This search asks at which biaxial strain in the (0001) plane ZrTe2 (CdI2 type) reaches a mean nearest-neighbour distance of 2.8667 Å, within 0.0009 Å. Quantum ESPRESSO 7.5 with LDA supplies the values. Only the settings 0, +0.75, +1.5 and +2.25 % are available for a run, and the search stays within them.

A first run at 0 % returns 2.8605 Å. At this point the value is too low. The next run uses +1.5 %, because stretching a crystal usually moves its atoms apart, and it gives 2.8693 Å.

Drawing a straight line through the last two results, we expect the target at about +1.06 %. The closest setting we can use is +0.75 %, which yields 2.8650 Å. No available setting meets the target of 2.8667 Å. The neighbouring settings +0.75 % and +1.5 % bracket it, yet both miss the tolerance. Of the two, +0.75 % comes closest at 2.8650 Å, and a linear interpolation places the target near +1.05 %.